# Which share of Al replaced by Ga gives Al2O3 (R3m) the wanted density

Question: which share of Al replaced by Ga brings the density of Al2O3 (R3m) to 4.933 g/cm³, within 0.100 g/cm³? Method: PBEsol in Quantum ESPRESSO. The choice of setting is limited to 0, 25, 50, 75 and 100 %.

Starting at 75 % gives a value of 5.489 g/cm³. Too high. A single run cannot show the direction, so 25 % is tried next. It gives 4.380 g/cm³. A linear estimate from the last two runs puts the target near 50 %. The run is made at 50 %, the closest available setting. The result is 4.957 g/cm³. This is within the tolerance of the target. The search ends.

The following table collects the runs discussed above, from first to last.

\begin{tabular}{lr}
\hline
share replaced (\%) & density (g/cm³) \\
\hline
75 & 5.489 \\
25 & 4.380 \\
50 & 4.957 \\
\hline
\end{tabular}